It is to be determined at which share of Ni replaced by Pd a density of states near the Fermi level of 0.62 states/eV per atom ± 0.01 states/eV per atom is obtained for In2Ni4CuAg (Pm). AM05 calculations are run in VASP for this. Prior to these calculations, the structures were relaxed with PBEsol. No settings other than 0, 37.5, 62.5, 75 and 100 % are accessible for the runs.

At 37.5 %, a value of 0.55 states/eV per atom is found in the first run. The result is too low, and the direction cannot be told from a single run. At 75 %, 0.45 states/eV per atom is then found. The last two runs are joined by a straight line, which meets the target at about 11 %. The nearest setting, 0 %, gives 0.62 states/eV per atom. With this, the target of 0.62 states/eV per atom is met within the tolerance, and the search is ended.

All runs described above are listed in the table below, in the order in which they were carried out.

| share replaced (%) | DOS within 0.4 eV of the Fermi level (states/eV per atom) |
|---|---|
| 37.5 | 0.55 |
| 75 | 0.45 |
| 0 | 0.62 |